# Searching over the pressure for a target minimum optical phonon frequency in ZnTe (wurtzite)

In this example we ask at which pressure the minimum optical phonon frequency of ZnTe (wurtzite) reaches 30 cm⁻¹, within 1 cm⁻¹. We answer the question with calculations using PBEsol in VASP 6.6.1. It should be kept in mind that runs are possible at 0, 2, 4 and 6 GPa and at no other settings.

Our starting point is 0 GPa, which gives 44 cm⁻¹. Since the first run sat at the edge of the available settings and its value was too high, the remaining settings all lie on one side. Of these, 4 GPa is tried next and gives 30 cm⁻¹. This is within the tolerance of the target, so the search ends here after two runs.